This search looked for the biaxial strain in the (11-20) plane that brought the band gap of Al2Ga3InN6 (P3m1) to 0.90 eV, within 0.01 eV, using PBEsol calculations in Quantum ESPRESSO. No runs were possible at settings other than -1, 0, +1 and +2 %.

At 0 %, the first result was 1.02 eV.

Since the result was too high and a single run did not show the direction, +1 % was tried next. The value there was 0.90 eV.

Since this lay within the tolerance, the search was complete.